The question is simple: for which pressure does the lattice parameter a of Na4IrRuO6 (C2) come to 5.3501 Å, within a margin of 0.0040 Å? Calculations with PBEsol in Quantum ESPRESSO supply the answer. Any answer has to come from a short list, since runs are available at 0, 2, 4 and 6 GPa and nowhere in between.

Starting at 0 GPa, we obtain 5.4251 Å. At this point the value is too high. It is well established that pressure usually shortens the lattice parameters, so 2 GPa is the sensible next step. It gives 5.3971 Å.

A straight line through the last two runs reaches the target at about 5.4 GPa. The nearest available setting is 6 GPa, which gives 5.3473 Å. That lies within the tolerance, and no further runs are needed.